Screening crystals that contain caesium by maximum zone-centre phonon frequency without LO shift

The task is to find, among 12 crystals that contain caesium, one with a maximum zone-centre phonon frequency without LO shift of 550.10 cm⁻¹ within 40.00 cm⁻¹. Each candidate is calculated in turn with PBEsol in Quantum ESPRESSO.

Already available for every candidate is its mean atomic mass:

| candidate | mean atomic mass (u) |
|---|---|
| CsZnAs3O6 (R3) | 47.19 |
| Cs2PtCl4 (P4/mmm) | 86.10 |
| CsLaCdN2 (Cmc2_1) | 82.45 |
| Cs2MgS2O6 (R-3m) | 40.93 |
| CsKS (half-Heusler) | 68.02 |
| Cs3I2Br (I4/mmm) | 122.07 |
| Cs2LaAgCl6 (Fm-3m) | 72.53 |
| Cs2VPbBr6 (Fm-3m) | 100.34 |
| Cs2PdC2 (P-3m1) | 79.25 |
| Cs2LiBiBr6 (Fm-3m) | 96.12 |
| CsCaH3 (cubic perovskite) | 35.20 |
| CsAlSe2 (Fd-3m) | 79.46 |

Since earlier results for crystals that contain caesium mostly pair a higher mean atomic mass with a lower maximum zone-centre phonon frequency without LO shift, this trend directs the search.

1. For CsCaH3, the first candidate, the calculation gives 1047.22 cm⁻¹.
2. Too high. Next is CsKS, chosen for its higher mean atomic mass of 68.02 u, and it gives 145.47 cm⁻¹.
3. From the last two results, a linear estimate points to a mean atomic mass of about 53.29 u. Of the remaining crystals, CsZnAs3O6, at 47.19 u, is nearest. It gives 784.06 cm⁻¹.

Answer: none of the remaining candidates. To reach the target of 550.10 cm⁻¹, the wanted crystal would need a mean atomic mass from 47.19 u to 68.02 u, judging by the results so far and the rule used in the search. No untried candidate lies in that range. The nearest result came from CsZnAs3O6, at 784.06 cm⁻¹.